The aim was to find the share of Na replaced by K at which the Debye temperature of Na6MnCl8 (Fm-3m) reached 232.36 K, within 1.00 K. Each run was a PBEsol calculation in the unnamed code. The calculations could be set up only at the following settings: 0, 33.3, 83.3 and 100 %.

The search began at 33.3 %, which gave 245.51 K.

The value exceeded the target, and one run alone gave no direction. A run at 83.3 % followed and gave 232.88 K. That value was close enough to 232.36 K, and the search stopped there, having taken two runs.